**The band gap of crystals that contain aluminium: finding a match to a target**

One at a time, 11 crystals that contain aluminium are calculated with PBE in VASP until one has a band gap of 0.7 eV, within 0.1 eV.

For each candidate, the mean nearest-neighbour distance is known from earlier calculations:

\begin{tabular}{lrr}
\hline
candidate & structure & mean nearest-neighbour distance (Å) \\
\hline
AlIn6P7 & R3m & 2.532 \\
Mg2AlGaIn2O8 & Pm & 1.976 \\
Y4AlInN6 & Pmmn & 2.329 \\
Sc2AlAs3 & Immm & 2.678 \\
LaYAl2O6 & P4/mmm & 2.026 \\
AlCuRh & P3m1 & 2.546 \\
AlNi12Si2Ge & I4/mmm & 2.469 \\
Zn3Al2GaTl3O12 & Cm & 1.989 \\
AlAgO2 & P6\_3/mmc & 1.985 \\
LaAlSe3 & R3c & 2.463 \\
Al3In & P6\_3/mmc & 2.887 \\
\hline
\end{tabular}

Earlier results for crystals that contain aluminium show that those with a larger mean nearest-neighbour distance mostly have lower values of band gap. This guides the choice.

1. The first candidate is LaAlSe3, with a band gap of 2.2 eV.
2. This is above the target. A candidate with a larger mean nearest-neighbour distance should help, and Al3In has one, at 2.887 Å. Its result is 0.0 eV.
3. By a straight line through the last two points, the target lies at a mean nearest-neighbour distance near 2.752 Å. The closest candidate left, Sc2AlAs3 at 2.678 Å, yields 0.0 eV.
4. The value is too low, so AlIn6P7 is tried next for its smaller mean nearest-neighbour distance of 2.532 Å. It gives 0.7 eV.

That meets the target of 0.7 eV, and the search stops after four runs.